The biaxial strain in the (0001) plane at which Cd2TeSe (P3m1) attains a minimum direct gap of 1.23 eV, within 0.01 eV, is sought through calculations with mBJ in VASP. All structures are those obtained by prior relaxation with PBE. Results are available solely for -3, -1.5, 0, +1.5 and +3 %.

A first calculation at 0 % yields 1.36 eV. To learn which way lowers the value, which is too high, a second run at +3 % follows, with 1.42 eV. Since the value moved away from the target, −3 %, on the opposite side, is tried: 1.24 eV. As this lies within the tolerance, no further runs are needed. The search took three runs.

A complete list of the runs, in the order made, follows.

| strain (%) | minimum direct gap (eV) |
|---|---|
| 0 | 1.36 |
| 3 | 1.42 |
| −3 | 1.24 |